To find which of 10 crystals that contain tin had a band gap of 1.6 eV (tolerance 0.1 eV), I calculated the band gap candidate by candidate using GPAW with PBE. Before these runs, the structures had already been relaxed with PBEsol.

Each candidate's mean atomic mass was known in advance and is given here.

<table>
<tr><th>candidate</th><th>mean atomic mass (u)</th></tr>
<tr><td>SiGe2SnO8 (Imm2)</td><td>35</td></tr>
<tr><td>Fe6SiGe2Sn3 (P3m1)</td><td>72</td></tr>
<tr><td>InPdSn2 (P-3m1)</td><td>115</td></tr>
<tr><td>SrTi2SnO6 (Amm2)</td><td>40</td></tr>
<tr><td>CoSn (P6/mmm)</td><td>89</td></tr>
<tr><td>PtSnS4 (Imma)</td><td>74</td></tr>
<tr><td>BaSrHfSnO6 (F-43m)</td><td>62</td></tr>
<tr><td>SiSn3O8 (Cmmm)</td><td>43</td></tr>
<tr><td>Ti2MoSnS8 (C2/m)</td><td>47</td></tr>
<tr><td>CuAg2Sn (Pmm2)</td><td>99</td></tr>
</table>

In earlier results for crystals that contain tin, the band gap was mostly smaller when the mean atomic mass was higher, which I used to pick the next candidate.

My first pick was Ti2MoSnS8, with a result of 0.0 eV. Since the value was too low, I went for SrTi2SnO6, with a lower mean atomic mass of 40 u. It came out at 1.7 eV. That was within the tolerance of the target, so this crystal was the one I was looking for.